# Matching a target ionisation energy within a set of films that contain indium

Search among 15 films that contain indium for an ionisation energy of 5.90 eV, within 0.09 eV. Method: HSE06@PBE in GPAW 26.7.0, one candidate per run. The crystal structures were relaxed beforehand with PBE.

Previously calculated band gaps of the candidates are as follows.

| candidate | crystal structure | film | band gap (eV) |
|---|---|---|---|
| GaIn2N3(100) | Cmc2_1 | 5.2 Å | 1.10 |
| Al2InAs2P(100) | Imm2 | 8.2 Å | 1.92 |
| Ga2InN3(100) | Cmc2_1 | 10.0 Å | 2.15 |
| InBSbP(11-20) | P3m1 | 5.9 Å | 0.76 |
| AlGaIn2N4(010) | Cm | 6.7 Å | 1.95 |
| AlIn3P4(010) | Cm | 10.3 Å | 1.80 |
| Ga5InAs3P3(10-10) | P31m | 6.0 Å | 1.61 |
| InAs(110) | – | 11 Å, As at the surface | 1.04 |
| Al2GaInN4(100) | I-4 | 9.2 Å | 1.37 |
| In2O3(10-11) | R-3c | 6.9 Å | 2.86 |
| In2CdSe4(101) | I-42m | 15.9 Å | 1.60 |
| In2S3(0001) | R-3c | 8.9 Å | 2.65 |
| Al2InN3(11-20) | – | 10 Å, In at the surface | 2.16 |
| Ga3In2P5(010) | Cm | 4.0 Å | 2.57 |
| In2Se3(110) | Imm2 | 11.6 Å | 2.02 |

Among films that contain indium, a larger band gap mostly goes with a higher ionisation energy, according to earlier results. The search uses this. First candidate: In2S3(0001). Its ionisation energy is 7.48 eV. A candidate with a smaller band gap should bring the value down. The next one is Ga5InAs3P3(10-10), whose band gap is 1.61 eV, and it gives 5.89 eV. With a target of 5.90 eV, this crystal meets the criterion, and no further crystals are needed.